For Ba2HfTiO6 (Pmm2), I searched for the biaxial strain in the (001) plane that gives a band gap of 2.39 eV within 0.01 eV, using PBE in SIESTA. The structures had been relaxed with r2SCAN beforehand. There are no runs outside -1.2, 0, +1.2 and +2.4 %, so intermediate settings cannot be checked.

Starting at 0 % gives 2.34 eV.

That is too low, and one run does not show which direction helps, so I ran -1.2 % as well: 2.41 eV. The target of 2.39 eV falls between the results for -1.2 % and 0 %, which are adjacent settings, and both miss it by more than the tolerance. Best available: -1.2 %, giving 2.41 eV. A straight line between the two reaches the target near -0.9 %.